**Choice of pressure for a required elastic constant C33 in HfO2 (P4_2/nmc)**

Task: find the pressure at which the elastic constant C33 of HfO2 (P4_2/nmc) reaches 373.7 GPa, within 3.0 GPa. Calculations use r2SCAN in VASP. The run grid is fixed at 0, 2.5, 5 and 7.5 GPa. Points between these settings cannot be run.

Run 1 at 0 GPa gives 335.7 GPa.

Too low on the first run, which used an end setting. The remaining settings all lie on one side. Next: 5 GPa. Result: 373.3 GPa. The result is close enough to 373.7 GPa. The search ends here, after two runs.